We search 11 crystals that contain iodine for a formation energy of -0.6374 eV/atom within 0.0300 eV/atom, computing one candidate at a time with PET-OMat-S in UPET.

For each candidate we already know the mean nearest-neighbour distance from previous calculations, as the table shows.

| candidate | mean nearest-neighbour distance (Å) |
|---|---|
| CsRbCdSnI6 (P2/m) | 3.23 |
| CsSnI2Cl (P4/mmm) | 3.23 |
| Pr2Co2I (P6_3/mmc) | 2.81 |
| La2Ru2I (P6_3/mmc) | 2.97 |
| K2InAuI6 (P4/mmm) | 3.14 |
| Cs2Cd2I3Cl3 (P-4m2) | 3.04 |
| MnHgPI (P3m1) | 2.74 |
| Cd2Cu3AgI8 (C2) | 2.68 |
| K2SnPbI6 (P4/mmm) | 3.40 |
| Ti2PI (P-6m2) | 2.60 |
| Cs2PtI6 (Fm-3m) | 3.04 |

For crystals that contain iodine, previous calculations show that mean nearest-neighbour distance and formation energy mostly move in opposite directions. A larger mean nearest-neighbour distance thus points to a lower formation energy, and we choose accordingly.

For K2SnPbI6, the first candidate, you obtain -0.9926 eV/atom.

The value is too low. Next is CsRbCdSnI6, whose mean nearest-neighbour distance of 3.23 Å is smaller, and the result is -1.0572 eV/atom.

With CsRbCdSnI6, the value moves the wrong way. The mean nearest-neighbour distance does not tell the whole story, so you keep searching. Since the value falls short of the target, La2Ru2I comes next, with a smaller mean nearest-neighbour distance of 2.97 Å. It gives -0.6394 eV/atom.

That matches the target of -0.6374 eV/atom, and the search ends after three runs.